## Search among crystals of space group R-3m for a wanted maximum zone-centre phonon frequency without LO shift

We searched 12 crystals of space group R-3m for one with a maximum zone-centre phonon frequency without LO shift of 606 cm⁻¹, within 20 cm⁻¹, calculating the maximum zone-centre phonon frequency without LO shift of each candidate in turn with PET-OMat-S in UPET. The mean atomic mass of each candidate was already known and is listed below.

| candidate | mean atomic mass (u) |
|---|---|
| YSc6N7 | 32.6 |
| V7Fe6 | 53.2 |
| TiAl2Co | 40.2 |
| FeNiAs4 | 69.0 |
| In2CN | 63.9 |
| LiTaN2 | 54.0 |
| CdPb3S4 | 107.8 |
| LuAgO2 | 78.7 |
| YOF | 41.3 |
| B6P | 13.7 |
| Fe2TeSe | 79.6 |
| Ni3Au | 93.3 |

Previous results for crystals of space group R-3m pointed to a lower maximum zone-centre phonon frequency without LO shift in those with a higher mean atomic mass, and this served as the guide for the search.

First, Fe2TeSe was calculated, giving a maximum zone-centre phonon frequency without LO shift of 251 cm⁻¹. Since the value was too low, the next candidate had a lower mean atomic mass. This was TiAl2Co, with a mean atomic mass of 40.2 u, and it gave 332 cm⁻¹. With the result too low, we chose B6P, whose mean atomic mass of 13.7 u was lower. Its calculation gave 1034 cm⁻¹. From the last two results, a linear estimate pointed to a mean atomic mass of about 29.9 u. Among the remaining candidates, YSc6N7 was closest, with 32.6 u, and its result was 624 cm⁻¹. This was the crystal we had been looking for, and the search ended there.